Calculations with r2SCAN in VASP serve to determine the strain along [100] under uniaxial stress at which Cu2ZnSnSe4 (I-4) reaches a volume per atom of 22.96 Å³, within 0.01 Å³. Calculations can be carried out only at the following settings: -3, -2, -1 and 0 %.

The first run, at 0 %, gives 23.12 Å³. Because stretching a crystal usually gives it more volume, a value that is too high indicates which side to search next. The choice is -2 %, giving 23.01 Å³. A straight line through the last two runs reaches the target at about -2.9 %. The nearest available setting is -3 %, which gives 22.96 Å³. Here the result falls within the tolerance, which concludes the search.